## Crystals that contain scandium: selection by mean nearest-neighbour distance

This search covers 11 crystals that contain scandium. The target is a mean nearest-neighbour distance of 2.791 Å, within 0.040 Å, calculated with PBE in VASP 6.6.1 for one candidate at a time.

Known values of the mean atomic mass for the candidates are as follows.

| candidate | mean atomic mass (u) |
|---|---|
| Sc4GeSnTe8 (C222) | 99.43 |
| Na3ScBr4F2 (I4/mmm) | 47.15 |
| LiScCr2O4 (Pmmm) | 27.49 |
| YSc2N3 (P2/m) | 36.81 |
| Sc3C2I (P-3m1) | 47.63 |
| Ba2ScBiO6 (P4/mmm) | 62.46 |
| Sc4AlRu3 (Im-3m) | 63.75 |
| MgScAg2 (Heusler) | 71.25 |
| ScFe2CuS4 (P4/mmm) | 43.55 |
| Sc2CS (P3m1) | 33.50 |
| Sc3AlGa2N6 (P3m1) | 32.11 |

Earlier results for crystals that contain scandium show that those with a higher mean atomic mass mostly have a larger mean nearest-neighbour distance. This guides the choice of candidates.

For the first candidate, Na3ScBr4F2, the mean nearest-neighbour distance is found to be 2.460 Å.

The value lies below the target. The next candidate has a higher mean atomic mass: Sc4AlRu3, at 63.75 u, which gives 2.816 Å.

This matches the target of 2.791 Å within the tolerance, so the search is complete.